Using HSE06@PBE in GPAW 26.7.0, we calculate the band gap of 9 crystals of space group C222_1 one by one until a value of 3.1 eV, within 0.1 eV, is found. Structural relaxation had been carried out with PBEsol before the present calculations. The mean atomic mass, known beforehand for all candidates, is given in the table below.

| candidate | mean atomic mass (u) |
|---|---|
| Na2ZnSnO4 | 36.76 |
| AlGaInP3 | 50.74 |
| SiO2 | 20.03 |
| Li2HgGeO4 | 43.89 |
| AlGa2Sb3 | 88.62 |
| Na2ZnPbO4 | 47.82 |
| Na2ZnGeO4 | 31.00 |
| GeSnF4 | 44.56 |
| Na2ZnSiO4 | 25.43 |

The choice of candidates follows a trend from earlier results for crystals of space group C222_1: a higher mean atomic mass mostly comes with a smaller band gap. The calculation begins with AlGaInP3 and yields 2.2 eV. Being below the target, the result calls for a lower mean atomic mass. The next candidate, Li2HgGeO4 at 43.89 u, gives 3.0 eV. This crystal is therefore the one sought, found after two runs.